**Work function target across films that contain silicon**

This search looks for a crystal among 12 films that contain silicon whose work function comes to 4.001 eV, to within 0.040 eV. Each is calculated in turn with PBEsol in VASP 6.6.1.

Mean nearest-neighbour distance of the candidates, from earlier calculations:

| candidate | crystal structure | film | mean nearest-neighbour distance (Å) |
|---|---|---|---|
| W3MoSi8(010) | Cmmm | 3.9 Å | 2.4991 |
| NiIrSiGe(110) | Pmm2 | 4.5 Å | 2.3848 |
| TaPt4Si2Ge(100) | – | 7 Å, Ta at the surface | 2.4451 |
| CoNi2Si6(100) | Immm | 7.6 Å | 2.3071 |
| YNi2Si2(100) | I4/mmm | 5.9 Å | 2.3688 |
| TaWSi(010) | Ima2 | 12.0 Å | 2.5335 |
| Co2NiSi6(10-10) | P-3m1 | 13.0 Å | 2.2759 |
| CoCuSi2(100) | Pmn2_1 | 8.5 Å | 2.2501 |
| HfTiSi2(010) | P2_1/m | 5.5 Å | 2.4783 |
| Ti2Al3WSi3(100) | – | 8 Å, Al at the surface | 2.6142 |
| NiRuSi2(001) | P2_1 | 9.1 Å | 2.3538 |
| ZrTiSi4(010) | Amm2 | 7.2 Å | 2.4906 |

Earlier results on films that contain silicon show a trend: where mean nearest-neighbour distance is larger, work function is mostly smaller. Candidates are chosen with this in mind. The first crystal calculated is CoCuSi2(100), with a work function of 4.783 eV. The result is above target, so TaPt4Si2Ge(100), with a larger mean nearest-neighbour distance of 2.4451 Å, is next. It gives 4.462 eV. This is too high, so a crystal with a larger mean nearest-neighbour distance comes next: TaWSi(010), whose mean nearest-neighbour distance is 2.5335 Å. It gives 4.019 eV. That matches the target of 4.001 eV, so this crystal is the answer. Search closed after three runs.